At which share of Cl replaced by I does the volume per atom of KCl (rock salt) reach 30.7 Å³, within 0.6 Å³? This is answered with PET-OMAD-S calculations in UPET. Possible runs are restricted to the settings 0, 25, 50, 75 and 100 %.

A first calculation at 100 % gives 43.0 Å³. First run: extreme setting, value too high. Only the settings on one side remain, so 50 % comes next. Result: 37.4 Å³.

That moved toward the target without reaching it. Going further, to 0 %, gives 30.4 Å³. With this, the target 30.7 Å³ is met within the tolerance. The search is complete. Exactly 30.7 Å³ would correspond to about 2.1 %, interpolated between the runs.